### Finding a given mean nearest-neighbour distance among crystals of four elements

Which of 11 crystals of four elements has a mean nearest-neighbour distance of 1.81 Å, within 0.03 Å? I calculated the mean nearest-neighbour distance for one candidate at a time, using PBEsol in VASP. The candidates and their known mean atomic masses are as follows.

<table>
<tr><th>candidate</th><th>structure</th><th>mean atomic mass (u)</th></tr>
<tr><td>BeCdTeSe</td><td>Amm2</td><td>82</td></tr>
<tr><td>K4VBiCl12</td><td>R-3m</td><td>47</td></tr>
<tr><td>Zr2CuAgSi4</td><td>P-4m2</td><td>58</td></tr>
<tr><td>HfTaNb2C4</td><td>R3m</td><td>74</td></tr>
<tr><td>Y2Si3N4O3</td><td>P-42_1m</td><td>31</td></tr>
<tr><td>Mn8Co4Si3Ge</td><td>P-43m</td><td>52</td></tr>
<tr><td>Cs6ZnSnSe6</td><td>Cm</td><td>104</td></tr>
<tr><td>Al2SnPbO6</td><td>Fm-3m</td><td>48</td></tr>
<tr><td>MgCd2SeS2</td><td>Imm2</td><td>65</td></tr>
<tr><td>Sc4AlGa3N8</td><td>Cm</td><td>33</td></tr>
<tr><td>HfNbCr2Mo4</td><td>P4/mmm</td><td>95</td></tr>
</table>

Earlier results for crystals of four elements show that those with a higher mean atomic mass mostly have a larger mean nearest-neighbour distance. I used this to choose the candidates.

The search begins with MgCd2SeS2, whose mean nearest-neighbour distance is 2.49 Å.

That is too high, so the next candidate has a lower mean atomic mass: Y2Si3N4O3, at 31 u. It gives 1.80 Å.

This is the crystal I was looking for, so the search ends here.